Of 13 crystals of space group I-42m, which reaches a maximum zone-centre phonon frequency without LO shift of 255 cm⁻¹, within 10 cm⁻¹? Calculations with LDA in CP2K 2026.2 answer this, one candidate at a time.

The volume per atom of each candidate, known from earlier calculations, is listed below.

| candidate | volume per atom (Å³) |
|---|---|
| Cu2HgGeS4 | 18.946 |
| Cs2HgSnTe4 | 36.684 |
| GaIn3Se4 | 24.786 |
| Rb2HgSnTe4 | 33.795 |
| TiCu2HgTe4 | 27.669 |
| In4AsP3 | 25.548 |
| Cu2ZnSnSe4 | 22.149 |
| Cu2HgGeTe4 | 27.649 |
| K2GaInSe4 | 25.386 |
| Cu2ZnSnS4 | 18.878 |
| ZnCu2GeTe4 | 26.275 |
| KTl2AsO4 | 18.295 |
| Si7Ge | 19.812 |

The choice is guided by earlier results for crystals of space group I-42m: a larger volume per atom usually comes with a lower maximum zone-centre phonon frequency without LO shift.

Starting with ZnCu2GeTe4 gives a maximum zone-centre phonon frequency without LO shift of 224 cm⁻¹. The value lies below the target, so K2GaInSe4 is chosen for its smaller volume per atom, 25.386 Å³. It yields 257 cm⁻¹. This meets the target within the tolerance, so the search ends here with this crystal.